This section describes a search for the strain along [100] under uniaxial stress that brings the mean nearest-neighbour distance of VWC (Pmn2_1) to 2.059 Å, within 0.001 Å. All runs use PBE in VASP 6.6.1. Calculations are available only at the following settings: -1.6, -0.8, 0, +0.8 and +1.6 %.

The search begins at 0 %, where the result is 2.047 Å. With the value too low, the relation that stretching a crystal usually moves its atoms apart determines the side on which to continue. The run at +0.8 % returns 2.053 Å. A linear estimate based on the last two results places the target near +1.60 %. The run is made at the closest available setting, +1.6 %, and yields 2.059 Å. The deviation from 2.059 Å is within the tolerance. The search is therefore complete after three runs.